Calculations with GPAW at the HSE06@PBE level are employed to determine the thickness of a film with (11-20) faces at which the electron affinity of ZnCdSe2 (R3m) equals 3.913 eV within 0.030 eV. The geometries entering these calculations stem from an earlier relaxation with PBEsol. It should be kept in mind that the available settings are limited to 4.1, 6.2, 8.3 and 10.3 Å.

Starting at 8.3 Å, one obtains 3.839 eV. This value is too low, and since a single run cannot show which direction to take, a second run is made at 4.1 Å, giving 3.381 eV. As the previous step moved away from the target, the search turns to the opposite side, at 10.3 Å, where the result is 3.909 eV. This value is within the tolerance of the target, so no further runs were needed, and the search was complete after three runs.

Taken together, these calculations are summarized below in the order in which they were made.

| thickness (Å) | electron affinity (eV) |
|---|---|
| 8.3 | 3.839 |
| 4.1 | 3.381 |
| 10.3 | 3.909 |